# Which of the films that contain oxygen meets a set electron affinity

The goal is an electron affinity of 4.2 eV, within 0.1 eV, among 9 films that contain oxygen. Each candidate is calculated in turn, using PBEsol in GPAW 26.7.0 with local orbitals. Geometries were relaxed with PBE before the runs reported here. Known values of the band gap, taken from earlier calculations, are given for all candidates in the table.

| candidate | crystal structure | film | band gap (eV) |
|---|---|---|---|
| ZnO(10-10) | wurtzite | 8.5 Å | 1.0 |
| TiO2(001) | C2/m | 12.7 Å | 2.4 |
| Si2N2O(010) | Cmc2_1 | 8.3 Å | 3.1 |
| Zr3Ti3S4O8(001) | – | 8 Å, S at the surface | 1.3 |
| Si2SeO3(0001) | – | 7 Å, Se at the surface | 2.5 |
| ZrTiO4(001) | – | 8 Å, O at the surface | 2.3 |
| Si2SO3(0001) | – | 7 Å, S at the surface | 2.9 |
| SiO2(0001) | – | 7 Å, O at the surface | 3.7 |
| Zr3Ti3Se4O8(001) | – | 8 Å, Se at the surface | 0.9 |

Guiding the search is a trend seen earlier in films that contain oxygen, whose members with a larger band gap mostly show a smaller electron affinity.

We start with Zr3Ti3S4O8(001), which gives 5.5 eV.

Too high. Moving to a larger band gap, we try Si2N2O(010) (3.1 eV) and get 3.3 eV.

The linear estimate from the last two results is a band gap of about 2.4 eV. TiO2(001), with 2.4 eV, is nearest among those left and gives 4.6 eV.

A linear estimate based on the last two results gives a band gap of about 2.6 eV. Of the remaining crystals, Si2SeO3(0001) is closest at 2.5 eV, and its result is 3.6 eV.

In short, no crystal was found for the target of 4.2 eV after four runs. Judging by the results and the search rule, the band gap should lie between 2.4 eV and 2.5 eV, and no candidate left untried lies there. The closest so far is TiO2(001)'s 4.6 eV.